Question: at which biaxial strain in the (001) plane does the volume per atom of Mn2SeS (P4mm) reach 20.91 Å³, within 0.01 Å³? Calculations with rVV10 in the unnamed code are used to answer it. Only the settings 0, +0.5, +1 and +1.5 % are accessible to the calculations.

Starting point: +0.5 %, with a result of 21.00 Å³.

With the result too high, the search turns to the side indicated by physics: stretching a crystal usually gives it more volume. Accordingly, 0 % is run next and returns 20.91 Å³. The value is within the tolerance. The search ends.